# Finding the pressure at which GaAlP2 (P-4m2) reached a chosen lattice parameter a

The question was at which pressure GaAlP2 (P-4m2) would have a lattice parameter a of 3.855 Å, to within 0.005 Å. Calculations with PET-MAD-S 1.6 in UPET were used to answer it. Because runs were possible at 0, 1.5, 3 and 4.5 GPa only, the search was restricted to this set of settings.

The search began at 0 GPa, with a result of 3.864 Å. At this point the value was too high. From physics, pressure usually shortens the lattice parameters. Following this, 3 GPa was run next and gave 3.819 Å. Since the target fell between the values at 0 GPa and 3 GPa, I chose 1.5 GPa, which lies between them. This gave 3.841 Å. No setting met the tolerance. Neighbouring settings 0 GPa and 1.5 GPa gave results on either side of 3.855 Å, yet both were too far from it. Of the two, 0 GPa came closest with 3.864 Å. Interpolating linearly between them gave an estimate of about 0.6 GPa.